Finding the share of Cu replaced by Co that gives AlCu4 (R-3m) a chosen volume per atom

At which share of Cu replaced by Co does the volume per atom of AlCu4 (R-3m) reach 11.95 Å³, within 0.06 Å³? Calculations with PBEsol in VASP 6.6.1 answer this. Calculations are available only at the following settings: 0, 12.5, 62.5, 75 and 100 %.

Our starting point is 75 %, which gives 11.16 Å³.
Too low, then. One result alone does not show the direction, so the next run is at 12.5 %. The result is 11.91 Å³.
The result lies within the tolerance, so no further runs are needed.